## NiBi (NiAs type): strain along [0001] under uniaxial stress required for a given uniaxial stress

We seek the strain along [0001] under uniaxial stress that brings the uniaxial stress of NiBi (NiAs type) to 1.569 GPa, within 0.200 GPa, using r2SCAN calculations in the unnamed plane-wave code. Runs can be made only at -2, -1, +1 and +2 %.

Starting at +1 %: 0.753 GPa. It is known that more stretching needs more tensile stress. With the value too low, the search moves to +2 %, which gives 1.440 GPa. The result lies within the tolerance around the target 1.569 GPa. The search stops after two runs.